This section determines the biaxial strain in the (001) plane at which YNiBi (half-Heusler) has a density of 8.912 g/cm³, to within 0.030 g/cm³, using r2SCAN calculations in VASP 6.6.1. I could run the calculations only at the following settings: -2, -1, 0, +1 and +2 %.

A first run at +2 % resulted in 8.556 g/cm³. The last result was too low, and because stretching a crystal usually lowers its density, the following run used +1 %. It returned 8.689 g/cm³. A linear estimate from the last two results puts the target near −0.7 %. I used the closest available setting, −1 %, which gave 8.962 g/cm³. Because the target lies between the results for −1 % and +1 %, the next setting was 0 %, giving 8.825 g/cm³. The search ended without a match. The target of 8.912 g/cm³ falls between the results for the neighbouring settings −1 % and 0 %, but both lie outside the tolerance. I report −1 % as the closest, at 8.962 g/cm³, and linear interpolation places the target near −0.6 %.

All of the calculations discussed above are summarised in the following table in order of execution.

| strain (%) | density (g/cm³) |
|---|---|
| 2 | 8.556 |
| 1 | 8.689 |
| −1 | 8.962 |
| 0 | 8.825 |